**Searching crystals of space group R3m for a target mean nearest-neighbour distance**

This section searches 14 crystals of space group R3m for one whose mean nearest-neighbour distance is 2.18 Å, within 0.03 Å. Each candidate is calculated in turn with PBE in CP2K 2026.2.

The following table lists the candidates and their mean atomic masses, which are already known.

| candidate | mean atomic mass (u) |
|---|---|
| Si3Ge | 39.22 |
| CdSiN2 | 42.13 |
| Hf2Si3Ge5 | 80.44 |
| LiYTe2 | 87.76 |
| InAuSeS | 105.71 |
| KSe3Br | 71.18 |
| ScAlMgO4 | 22.89 |
| LiCuHBr | 37.85 |
| CaZn3O4 | 37.53 |
| Nb3V3Fe2 | 67.90 |
| Al2In5Sb7 | 105.74 |
| Zn3Cd2Se2S3 | 67.51 |
| Si7C | 26.08 |
| TaAlSiC | 62.01 |

In earlier results for crystals of space group R3m, a larger mean nearest-neighbour distance is mostly found together with a higher mean atomic mass. This helps in picking the next candidate. The first candidate is TaAlSiC, and its mean nearest-neighbour distance comes out as 2.25 Å. The result is too high. Turning to a lower mean atomic mass, the next candidate is Si3Ge (39.22 u), which gives 2.38 Å. With Si3Ge, the result moved in the wrong direction, so the mean atomic mass does not fully determine the outcome. The search continues from here. With the value too high, a candidate with a lower mean atomic mass follows. ScAlMgO4, whose mean atomic mass is 22.89 u, gives 1.95 Å. The last two results, joined by a straight line, point to a mean atomic mass of about 31.62 u. Running Si7C (26.08 u), the nearest remaining, gives 2.19 Å. This is the crystal sought, since its result meets the target of 2.18 Å.